At which biaxial strain in the (001) plane does the mean nearest-neighbour distance of Nb2O5 (C2/m) attain 1.8686 Å, within a tolerance of 0.0030 Å? This question is addressed by LDA calculations in SIESTA 5.4.2. In the present work, only the settings -2, -1, 0, +1 and +2 % were accessible to calculation.

At +2 %, the first result is 1.8976 Å. The value obtained so far is too high. Since stretching a crystal usually moves its atoms apart, the next run used +1 %, which gave 1.8816 Å. The straight line through the preceding two runs meets the target at roughly +0.2 %. At the nearest available setting, 0 %, the result is 1.8685 Å. This value lies within the tolerance, and the search therefore ends after three runs.